The question here is at which biaxial strain in the (0001) plane the mean nearest-neighbour distance of Cs4CdNi3F12 (R-3m) reaches 2.2352 Å, within 0.0010 Å. We answer it with r2SCAN calculations in VASP. The available settings for this search are 0, +1.2, +2.4 and +3.6 %, so the answer has to be taken from these alone.

A first calculation at +2.4 % gives a value of 2.2509 Å.

With the value too high, the choice of the next setting follows from the fact that stretching a crystal usually moves its atoms apart. Accordingly, 0 % is tried next, and it yields 2.2352 Å. The search is therefore complete after two runs.